For AlB3As4 (P-43m), the biaxial strain in the (001) plane is to be found at which the band gap comes to 0.239 eV ± 0.030 eV. Each setting is calculated with PBEsol in GPAW. We can perform runs at -4.5, -3, -1.5 and 0 %, but at no other settings.

A first calculation at 0 % returns 0.777 eV. The value obtained at the extreme setting used first is too high. This leaves only the settings on one side to be examined, beginning with -3 %, for which the calculation gives 0.416 eV. The last two runs, joined by a straight line, point to roughly -4.5 %. The closest setting that can be used is -4.5 %, and it yields 0.237 eV. With this the target of 0.239 eV is met within the tolerance, and the search is complete.